The task is to find the pressure at which B2PN (P3m1) has a lattice parameter a of 2.8616 Å, within 0.0010 Å. Each trial is a PBEsol calculation in VASP 6.6.1. We are restricted to the settings 0, 1.5, 3 and 4.5 GPa, since runs are possible at these and at no others.

We begin at 0 GPa and obtain 2.8763 Å. It is known that pressure usually shortens the lattice parameters. With the present result too high, that points us towards 1.5 GPa, and the calculation there gives 2.8692 Å. A linear estimate from the last two runs puts the target at roughly 3.1 GPa. The nearest setting we can use is 3 GPa, and there the result is 2.8617 Å. We are within the tolerance, so the search is complete.